Which of 10 crystals that contain gallium has a band gap of 0.483 eV, within 0.100 eV? Candidates are calculated one after another with LDA in VASP. The table below lists the formation energy of every candidate, as obtained in earlier calculations.

```
candidate,formation energy (eV/atom)
Ga4In4Se7S (P3m1),-0.5060
GaBiO3 (R3c),-1.8804
La2AlGaO6 (P4/mmm),-3.4215
Y2GaP3 (P-6m2),-0.9129
Ga3In2Bi2As3 (R3m),-0.0412
Al2GaAs3 (I-4m2),-0.4150
GaInAg2Te4 (Aem2),-0.1735
GaSi (rock salt),0.2561
Nb3AlGa2N8 (Pm),-0.9483
MnGaAgPt (F-43m),-0.0965
```

The choice is guided by a trend seen in earlier results for crystals that contain gallium: as the formation energy rises, the band gap mostly falls. A band gap of 0.000 eV is obtained for Y2GaP3, the first candidate. Since the value is too low, Nb3AlGa2N8 is calculated next for its lower formation energy of -0.9483 eV/atom. The result is 0.451 eV. This crystal is therefore the one that was sought, and the search ends.